Looking among crystals of space group F-43m for a given longitudinal speed of sound

To find a crystal with a longitudinal speed of sound of 6.234 km/s, within 0.100 km/s, among 10 crystals of space group F-43m, we calculate the longitudinal speed of sound of the candidates one by one, with MACE-MPA-0+D3(BJ) in MACE.

The following table shows the mean atomic mass, which is known for every candidate.

| candidate | mean atomic mass (u) |
|---|---|
| KNaNbBiO6 | 46.00 |
| MgZnIn4O8 | 48.35 |
| TiMnIrGe | 91.91 |
| ZnWO4 | 52.20 |
| Mg4SiGeO8 | 23.28 |
| ZnIn4CdO8 | 54.65 |
| MgSc4ZnO8 | 28.39 |
| MgIn4CdO8 | 51.71 |
| ZnSO4 | 26.91 |
| SiCO4 | 17.35 |

Among crystals of space group F-43m, a higher mean atomic mass has mostly gone with a lower longitudinal speed of sound in earlier results. We use this to decide which candidate to try. We start with TiMnIrGe, which gives 5.370 km/s. We are below the target, so we move to a lower mean atomic mass and take ZnIn4CdO8 (54.65 u). The result is 5.498 km/s. Too low. The next candidate, KNaNbBiO6, has a lower mean atomic mass of 46.00 u and gives 6.607 km/s. The straight line through the two most recent results meets the target at a mean atomic mass near 48.91 u. So MgZnIn4O8 is next, at 48.35 u, and it gives 5.814 km/s. The search closes here without finding the crystal. From what we have computed, and from the rule that steered us, its mean atomic mass ought to lie between 46.00 u and 48.35 u. There is, however, no remaining candidate in that range. Of everything tried, KNaNbBiO6 came closest, with 6.607 km/s.